This section asks which biaxial strain in the (0001) plane gives TiTa7Al2C6 (P3m1) a density of 12.079 g/cm³, within 0.010 g/cm³, and answers it with PBEsol calculations in SIESTA 5.4.2. Calculations can be done at -1.5, -1, -0.5 and 0 % and at no other setting.

The first run, at 0 %, gives 11.928 g/cm³. It is known that stretching a crystal usually lowers its density. With the current value too low, the search continues at −0.5 %, which yields 12.006 g/cm³. By a linear estimate from the last two runs, the target lies at about −0.97 %. The next run is at −1 %, the nearest available setting, and gives 12.083 g/cm³. This agrees with 12.079 g/cm³ to within the tolerance, and the search is complete.